Here the task is to find the strain along [001] under uniaxial stress that brings the mean nearest-neighbour distance of FeNi (P4/mmm) to 2.5088 Å, with a tolerance of 0.0006 Å. The runs are done with PBE in VASP. For this question I work with the settings -0.75, 0, +0.75 and +1.5 % only, because those are the ones at which a run can be done.

The first run, at 0 %, gives 2.5144 Å. The result lies above the target, and a second run is needed to find the direction. At +0.75 % it comes out at 2.5085 Å. The result lies within the tolerance of the target, so I am done after two runs.